Out of 12 crystals of space group Cm, the aim was to find one with a volume per atom of 19.359 Å³, allowing 0.800 Å³. Candidates were calculated one after another with r2SCAN in VASP 6.6.1.

For every candidate, the mean atomic mass had been known beforehand. The table below gave it.

```
candidate      mean atomic mass (u)
Al3Ga3Sb2As3P                  65.8
Cd6Te3Se2S                    103.9
ZnCd2Hg3Te3S3                 114.2
TiCu4GeSe3S3                   59.0
TiW2Si3                        83.3
GaIn5SbAs5                     95.0
Nb3W3C5                        80.9
ZrSnPb2Se6                    109.8
AlGaInSb3                      96.1
MnCo2Ni4PtB8                   43.1
Ag2SbPS6                       56.1
SiGePb                        102.6
```

For crystals of space group Cm, earlier results indicated that a higher mean atomic mass mostly went with a larger volume per atom. We used this to choose among the candidates. The search started with GaIn5SbAs5. Its volume per atom was 28.545 Å³. The last value exceeded the target, so Al3Ga3Sb2As3P, with its lower mean atomic mass of 65.8 u, was calculated next, giving 24.281 Å³. Since the last result was too high, a candidate with a lower mean atomic mass was taken. For TiCu4GeSe3S3 (59.0 u), 19.881 Å³ was obtained. This crystal fell within the tolerance, so the search was complete after three runs.